The pressure at which YAlO3 (cubic perovskite) reaches a target volume per atom

At which pressure does the volume per atom of YAlO3 (cubic perovskite) come to 9.17 Å³, within 0.03 Å³? Calculations with LDA, run in GPAW, are used to find out. The settings open to calculation are limited to 0, 5, 10, 15 and 20 GPa.

The initial calculation, at 0 GPa, returns 9.71 Å³. At this stage the result is too high. It is known that pressure lowers the volume per atom, so the search moved to 10 GPa, which gave 9.33 Å³. A linear estimate from the last two runs puts the target at roughly 14.2 GPa. The closest setting available is 15 GPa, and it gives 9.17 Å³. The result is within the tolerance, and no further runs are needed.